Looking through films with (100) faces for a target net spin moment per atom

Finding which of the 14 films with (100) faces has a net spin moment per atom of 0.621 μB, within 0.060 μB, meant calculating the candidates one after the other, which I did with PBE in Quantum ESPRESSO. From earlier calculations, the density of states near the Fermi level of each candidate is already known, as the table below shows.

| candidate | crystal structure | film | DOS within 0.2 eV of the Fermi level (states/eV per atom) |
|---|---|---|---|
| Ni2Au(100) | C2/m | 13.1 Å | 1.55 |
| MnO2(100) | rutile | 6.7 Å | 0.33 |
| FeCoB2(100) | Pmn2_1 | 9.0 Å | 0.61 |
| VMnO4(100) | Cmmm | 12.7 Å | 0.33 |
| Fe2SiGe(100) | P2_1 | 13.7 Å | 0.92 |
| Co2NiIr(100) | P2_1/m | 10.3 Å | 1.24 |
| Fe2Ru(100) | Fmmm | 4.3 Å | 1.68 |
| Fe2Co(100) | Fmmm | 4.3 Å | 1.34 |
| MnP(100) | – | 8 Å, P at the surface | 0.68 |
| MnCoB2(100) | Pmn2_1 | 7.6 Å | 0.48 |
| TiVO4(100) | Cmmm | 13.0 Å | 0.28 |
| FeCoPd(100) | I4mm | 4.3 Å | 0.94 |
| Co6Pd(100) | C2/m | 8.4 Å | 1.07 |
| FePd3(100) | Pmmn | 4.4 Å | 0.97 |

Earlier results for films with (100) faces show that those with a higher density of states near the Fermi level mostly have a larger net spin moment per atom, and I used this to guide the choice.

The first candidate was FeCoPd(100), with a net spin moment per atom of 1.786 μB. Being too high, the result pointed to a crystal with a lower density of states near the Fermi level. That was TiVO4(100), at 0.28 states/eV per atom, with a result of 0.167 μB. A linear estimate from the last two results gives a density of states near the Fermi level of roughly 0.47 states/eV per atom, so I took MnCoB2(100), the nearest of those left at 0.48 states/eV per atom, and got 0.519 μB. On a straight line through the previous two points the target falls at a density of states near the Fermi level of about 0.54 states/eV per atom. Taking the nearest candidate left, FeCoB2(100) (0.61 states/eV per atom), gave 0.295 μB. Contrary to the rule of thumb, FeCoB2(100) took the value further from the target, which shows that the density of states near the Fermi level does not decide everything. The search went on nonetheless. Since the result was below the target, I moved to Fe2SiGe(100), with a higher density of states near the Fermi level of 0.92 states/eV per atom, and got 0.614 μB. That makes this crystal the one being looked for, and the search stops here.